### The shear modulus across crystals of space group F-43m: looking for a given value

The goal is to find which of 12 crystals of space group F-43m has a shear modulus of 52.66 GPa, within 3.00 GPa. The shear modulus is calculated with PET-OMat-S in UPET, one candidate at a time.

The next table shows one value per candidate. It is the volume per atom, taken from earlier calculations.

```
candidate  volume per atom (Å³)
GaCo4AuS8                16.308
TiNiWMo                  14.718
ZrVMnOs                  14.917
AlCoAgIr                 14.241
MgCr4CoO8                10.911
AlMo4Se8                 20.801
ScHfIr4                  16.860
LiTlCuAu                 16.849
Fe2CoGe                  11.670
Cu6BiPS8                 19.154
Ta4FeS8                  19.380
LiMgHgPd                 17.399
```

We use a trend to guide the search. For crystals of space group F-43m, earlier results link a larger volume per atom to a lower shear modulus in most cases.

1. The search begins with TiNiWMo. Its shear modulus is 61.38 GPa.
2. This result is too high. So the next candidate should have a larger volume per atom. I chose ZrVMnOs, with a volume per atom of 14.917 Å³. It gives 78.07 GPa.
3. Against the rule of thumb, ZrVMnOs moved the result away from the target. This shows that the volume per atom is not all that counts. The search is not finished yet. Since the value is too high, the search moves to a larger volume per atom. The next candidate is LiMgHgPd, with 17.399 Å³. It gives 14.29 GPa.
4. I drew a straight line through the last two results. It meets the target at a volume per atom of roughly 15.906 Å³. GaCo4AuS8 is nearest to this, with 16.308 Å³, and gives 53.10 GPa.

The target of 52.66 GPa is met within the tolerance. The search over crystals took four runs.